**Adjusting the band gap of CsInSO (Pmm2) by varying the pressure**

Which pressure brings the band gap of CsInSO (Pmm2) to 0.471 eV, within 0.009 eV, was established by successive PBE calculations with VASP. Only the settings 0, 1.5, 3 and 4.5 GPa can be examined, as the runs are restricted to these values.

The first calculation, at 0 GPa, gives 0.298 eV. With the first run placed at one end of the range of settings and its result too low, the remaining candidates all lay on one side, and the following run, at 1.5 GPa, gave 0.372 eV.

According to a linear estimate from the last two runs, the target lies near 3.5 GPa. At 3 GPa, the nearest setting available, the calculation yields 0.430 eV. From the last two runs, a linear estimate puts the target at roughly 4.1 GPa. The closest setting that can be used is 4.5 GPa, where the value is 0.476 eV. That result falls within the tolerance, which brought the search to an end.